At what biaxial strain in the (100) plane does In2CuSn2 (C2/c) attain a strain normal to the plane of −0.72 %, to within 0.07 %? Calculations with PBEsol in VASP 6.6.1 are used to answer this. Within this study, a crystal can be evaluated at -1, -0.5, +0.5 and +1 % only.

The initial setting is +0.5 %. This gives −0.35 %. So far the value is too high. It is known that a crystal that is stretched in a plane usually gets thinner across it. The search therefore moves to +1 %, and the result is −0.73 %. The target of −0.72 % is thereby met within the tolerance, and the search stops here.